The target is a density of 5.71 g/cm³ for In2TeSe (Fmmm), with an accepted deviation of 0.01 g/cm³. The required biaxial strain in the (010) plane is found from a series of MACE-MPA-0 calculations in MACE 0.3.16. The available settings are limited to -2.25, -1.5, -0.75 and 0 %, and no runs are possible at other values.

At 0 %, a value of 5.66 g/cm³ is obtained in the first run. The next setting is -1.5 %, since the value so far is too low and stretching a crystal usually lowers its density. The run with -1.5 % returns 5.76 g/cm³. The last two runs are joined by a straight line, which meets the target at roughly -0.75 %. A run at -0.75 %, the nearest available setting, yields 5.71 g/cm³. The target is thereby met within the tolerance, so no further runs are made.